This section searches 15 crystals of space group I4/mmm for one with an effective electron mass of 0.17 mₑ. A deviation of 0.03 mₑ is allowed. Each candidate is calculated separately with PBEsol in VASP 6.6.1. We begin with known values. The following table gives the minimum direct gap of each candidate from earlier calculations.

\begin{tabular}{lr}
\hline
candidate & minimum direct gap (eV) \\
\hline
Cd4CCl4 & 1.11 \\
SiO2 & 5.47 \\
Sr4Ti3O10 & 2.14 \\
MgSc2O4 & 3.08 \\
K2Na2Br2O & 1.14 \\
Sc2SeO2 & 2.01 \\
K6SeS2 & 2.25 \\
Li2NiH4 & 0.79 \\
Ba5Se4O & 1.35 \\
CsAuI3 & 0.49 \\
Sr2PbO4 & 1.80 \\
Sr3Sn2O7 & 2.63 \\
MgPb2TeSe2 & 0.93 \\
Sc3InN4 & 0.60 \\
Cs2Pb2BrCl5 & 1.68 \\
\hline
\end{tabular}

The choice of candidate follows earlier results. For crystals of space group I4/mmm, the minimum direct gap and the effective electron mass mostly rise together.

The first crystal to be calculated is K2Na2Br2O. It gives 0.36 mₑ. Since the value is too high, the search moves to a smaller minimum direct gap. The next candidate is Li2NiH4, with 0.79 eV. It gives 0.41 mₑ. Against the rule of thumb, Li2NiH4 moved the result away from the target. This shows that the minimum direct gap is not all that counts. The search is not finished yet. Since the value is too high, the search moves to a smaller minimum direct gap. The next candidate is CsAuI3, with 0.49 eV. It gives 0.15 mₑ. The target of 0.17 mₑ is met within the tolerance. The search over crystals took three runs.